The runs below search 9 crystals that contain fluorine for one with a band gap of 3.747 eV, within 0.200 eV. Candidates are taken in turn, and each is calculated with PBEsol in VASP.

Values of the formation energy for all candidates, taken from earlier calculations, appear in the following table.

\begin{tabular}{lr}
\hline
candidate & formation energy (eV/atom) \\
\hline
HfSnN2F2 (P-4m2) & -1.6908 \\
KLiSb2F12 (R-3m) & -2.5604 \\
SrCdF4 (P4/nmm) & -3.0493 \\
Sn2NClF4 (Pmmm) & -1.2315 \\
Na8Tl2Br2ClF7 (Pm) & -2.1345 \\
HfNF (half-Heusler) & -2.4775 \\
K2HfF6 (C2/c) & -3.4781 \\
LiCuBrF (P3m1) & -1.2594 \\
Sc2In2P3F3 (C2) & -1.6772 \\
\hline
\end{tabular}

For crystals that contain fluorine, earlier results show that the formation energy and the band gap mostly move in opposite directions, with a higher formation energy usually meaning a smaller band gap. This pattern guided which candidates were tried.

A first calculation, for LiCuBrF, returns 0.188 eV. Being below the target, this calls for a lower formation energy. The next candidate is therefore HfNF, whose formation energy of -2.4775 eV/atom leads to 3.890 eV. With this the search ended, since this crystal meets the target of 3.747 eV, after two runs in total.